Calculations with r2SCAN, performed with VASP 6.6.1, are used to establish at which pressure the mean nearest-neighbour distance of Te (Pm-3m) comes to 3.15 Å within 0.01 Å. The settings open to calculation are restricted to 0, 1, 2 and 4 GPa.

A first calculation is made at 0 GPa, giving 3.19 Å. The value obtained so far is too high. Since pressure usually brings the atoms closer together, the next run is made at 1 GPa, which gives 3.17 Å. From a straight line through the two most recent results, the target is expected at about 2.0 GPa. At 2 GPa, the closest setting available, 3.15 Å is obtained. The tolerance is thereby met, and no further runs are needed.